Setting the minimum direct gap of Sc3InO6 (Pm) by adjusting the pressure

Which pressure brings the minimum direct gap of Sc3InO6 (Pm) to 3.40 eV, within 0.01 eV? r2SCAN calculations in VASP give the answer. The only available settings are 0, 2, 4 and 8 GPa.

Starting at 0 GPa gives 3.31 eV. The opening run took the outermost setting and fell short of the target. This leaves a single direction open. Moving to 2 GPa gives 3.35 eV. A straight line through the last two runs reaches the target at about 4.5 GPa. The nearest available setting, 4 GPa, gives 3.40 eV. That is close enough to the target of 3.40 eV, and the search stops after three runs.